Calculations with MACE-MPA-0 in MACE were used to find at which strain along [0001] under uniaxial stress the uniaxial stress of SiC (wurtzite) came to 14.641 GPa, within 2.000 GPa. The calculations could be set up only at the following settings: -3, -1.5, +1.5 and +3 %.

The starting point was -1.5 %, where the value came out as -9.224 GPa. At this point the result was too low. It is known that more stretching needs more tensile stress, so the search moved to +1.5 %. This gave 7.896 GPa. From the last two runs, a linear estimate placed the target near +2.7 %. The closest setting that could be used was +3 %, where the value was 15.055 GPa. This met the target within the tolerance. In all, three runs were made.

All runs described above are listed below in the order in which they were carried out.

| strain (%) | uniaxial stress (GPa) |
|---|---|
| -1.5 | -9.224 |
| 1.5 | 7.896 |
| 3 | 15.055 |